# Searching among crystals of space group Imm2 for a given minimum optical phonon frequency

Our task is to find, among 14 crystals of space group Imm2, a crystal whose minimum optical phonon frequency equals 270 cm⁻¹ within 5 cm⁻¹. Calculations with PBEsol in the unnamed code are carried out for one candidate at a time.

For each candidate, the bulk modulus has already been calculated. The table gives these values.

| candidate | bulk modulus (GPa) |
|---|---|
| Ga5SbAs2P2 | 70.3 |
| ZrV2CN2 | 281.5 |
| Al3Sb2As | 58.9 |
| Zn3Hg2Se5 | 58.8 |
| Ga2InSbAs2 | 57.3 |
| Mg2Zn2CdS5 | 66.0 |
| Ge2SnC3 | 165.5 |
| ZnCdHgSe3 | 55.5 |
| HfTaNbC3 | 304.9 |
| Ga2InSb3 | 48.1 |
| VMoN2 | 371.7 |
| TaNbAsP | 196.2 |
| Ga5SbAs4 | 64.4 |
| In5Sb3As2 | 47.0 |

Among crystals of space group Imm2, a higher bulk modulus has mostly gone together with a higher minimum optical phonon frequency in earlier results. We use this tendency to choose among the candidates. The first calculation, for Ga2InSbAs2, yields a minimum optical phonon frequency of 43 cm⁻¹. The value lies below the target, which points to a crystal with a higher bulk modulus. For VMoN2, with 371.7 GPa, the result is 273 cm⁻¹. The value is within the tolerance of the target, and this crystal is the one sought.